The task is to find the biaxial strain in the (001) plane that brings the volume per atom of ScAs (rock salt) to 20.39 Å³, within 0.08 Å³. Calculations with PBEsol in the unnamed plane-wave code answer it. We restrict the search to -2.4, -1.2, 0, +1.2 and +2.4 %, since the setup allows runs at these settings only.

The first result is 19.80 Å³, at 0 %. The current value is too low, and stretching a crystal usually gives it more volume. The next run therefore uses +2.4 % and returns 20.62 Å³. Drawing a straight line through the last two results, we expect the target at about +1.7 %. The closest setting we can use is +1.2 %, which gives 20.21 Å³. The results for the neighbouring settings +1.2 % and +2.4 % straddle 20.39 Å³, and neither is close enough. The search settles on +1.2 %, the closer of the two, with 20.21 Å³. A linear fit between them reaches the target at about +1.7 %.